Using vdW-DF-cx in SIESTA 5.4.2, candidates from 8 crystals of space group P4/mmm are calculated one after another until one has a maximum zone-centre phonon frequency without LO shift of 601 cm⁻¹, within 20 cm⁻¹. The candidates and their known mean atomic masses:

| candidate | mean atomic mass (u) |
|---|---|
| Sc5InN6 | 35.30 |
| MgCuO2 | 29.96 |
| HfTiN2 | 63.59 |
| VGa | 60.33 |
| KLaSn2O6 | 51.14 |
| ZrNbCN | 52.54 |
| InSnTe2 | 122.18 |
| CoNi | 58.81 |

Guide for crystals of space group P4/mmm, from earlier results: a higher mean atomic mass mostly comes with a lower maximum zone-centre phonon frequency without LO shift.

1. First: Sc5InN6, with a maximum zone-centre phonon frequency without LO shift of 643 cm⁻¹.
2. The result exceeds the target, so the search moves to a higher mean atomic mass: KLaSn2O6 (51.14 u) yields 726 cm⁻¹.
3. The rule of thumb fails for KLaSn2O6, whose result moved off target. Since mean atomic mass is not all that counts, more candidates follow. To bring the value down, HfTiN2 is calculated (mean atomic mass 63.59 u, higher): 586 cm⁻¹.

Target met: HfTiN2 gives 586 cm⁻¹, after three runs.